# Mean nearest-neighbour distance as the selection criterion among crystals of three elements

This search looked for a mean nearest-neighbour distance of 2.140 Å, within 0.030 Å, among 13 crystals of three elements. The mean nearest-neighbour distance was computed candidate by candidate with PET-OMAD-S in UPET 0.3.1.

The mean atomic mass of each candidate was already known and is listed below.

```
candidate  structure  mean atomic mass (u)
ZrGeN2         P-6m2                 47.97
LuInAg2      Heusler                126.38
TaPtSi2       P4/mmm                108.05
LaGaO3          R-3c                 51.33
TiAl2Ru        F-43m                 50.73
Hf3NbC4        Pm-3m                 84.55
In3SbP2        I-4m2                 88.03
ZrSi7C8         P3m1                 23.99
MgSiSb2        I-42d                 73.98
Si7Ge4C3        Imm2                 37.37
LaOF            R-3m                 57.97
Cu2AgSn        P-6m2                 88.42
VGaO4           Cmmm                 30.78
```

The choice of candidates followed a trend seen in earlier results for crystals of three elements: where the mean atomic mass was higher, the mean nearest-neighbour distance was mostly larger as well.

The first candidate was TaPtSi2, with a calculated mean nearest-neighbour distance of 2.661 Å. Since the value exceeded the target, LaOF was chosen for its lower mean atomic mass of 57.97 u. Its result was 2.463 Å. Above target, so the search moved to a lower mean atomic mass: VGaO4 (30.78 u) gave 1.873 Å. From the last two points, a straight line gave about 43.08 u for the mean atomic mass at the target. ZrGeN2, with 47.97 u, was nearest among those left and gave 2.272 Å. A straight line through the two latest results set the target near a mean atomic mass of 42.28 u, so Si7Ge4C3, at 37.37 u, was calculated next. It gave 2.135 Å. This was the crystal sought, and the search for 2.140 Å ended after five runs.